I wanted to know at which pressure the lattice parameter a of BaO2 (I4/mmm) would come to 3.72 Å, within 0.01 Å. This was worked out with PBEsol calculations in Quantum ESPRESSO. For this question, the available settings were 0, 2.5, 5, 7.5 and 10 GPa, and each run used one of these values.

The first setting tried was 0 GPa, and the result was 3.79 Å. At this point the value was too high. From physics, pressure usually shortens the lattice parameters. Following this, 2.5 GPa was run next and gave 3.76 Å.

A linear estimate based on the last two runs gave about 5.8 GPa. The run at the nearest available setting, 5 GPa, gave 3.72 Å. This was close enough to 3.72 Å: 5 GPa gave 3.72 Å, and the search was finished after three runs.